**Tuning the density of CdS (zinc blende) by biaxial strain in the (001) plane**

For CdS (zinc blende), the biaxial strain in the (001) plane is sought that gives a density of 4.812 g/cm³, with a tolerance of 0.004 g/cm³. All runs use PBEsol in ABINIT. The protocol allows calculations at -1.2, 0, +1.2 and +2.4 % and at no intermediate or further settings.

Run 1, at 0 %, gives 4.850 g/cm³. At this stage the result is too high, and stretching a crystal usually lowers its density. Setting +1.2 % is therefore run next. It gives 4.822 g/cm³. The step went in the right direction but not far enough, so the next run is at +2.4 %, further on. It gives 4.801 g/cm³. Settings +1.2 % and +2.4 % are neighbours, and the target of 4.812 g/cm³ lies between their results. Neither result is acceptable. The closest is that for +1.2 %, namely 4.822 g/cm³, and linear interpolation between the two suggests the target would be met at about +1.8 %.